The goal: among 11 crystals of space group R3m that contain nitrogen, find a band gap of 0.61 eV. Within 0.10 eV is fine. The band gap comes from LDA, run in CP2K, candidate by candidate. The geometries here were relaxed with r2SCAN first. These calculations used them as they were. For each candidate we already know the mean atomic mass. Here it is:

| candidate | mean atomic mass (u) |
|---|---|
| Ti3Mo2C2N3 | 40.15 |
| InB4N5 | 22.81 |
| Al2B3N5 | 15.64 |
| Al5B2N7 | 18.18 |
| Sc2Al3In2N7 | 35.61 |
| In5B2N7 | 49.55 |
| ZnGeN2 | 41.51 |
| ZrSi3GeSnN8 | 34.21 |
| GaB4N5 | 18.30 |
| Ga5B2N7 | 33.45 |
| AlGa4Sb4N | 80.69 |

For crystals of space group R3m that contain nitrogen, a higher mean atomic mass mostly goes with a smaller band gap. That is what earlier results show. So it guides our choice.

For ZrSi3GeSnN8, the band gap is 0.99 eV. That's our starting point. Above target. Next is Ti3Mo2C2N3, whose mean atomic mass is higher, at 40.15 u. We get 0.00 eV. The straight line through the last two results hits the target near 36.49 u in mean atomic mass. Of the crystals left, Sc2Al3In2N7 is nearest, with 35.61 u. It comes out at 0.80 eV. Here is where the search stands after three runs. Going by the results and the rule that guided us, the crystal we want should have a mean atomic mass between 35.61 u and 40.15 u. No candidate left to try sits in that window. The closest result was for Sc2Al3In2N7, with 0.80 eV.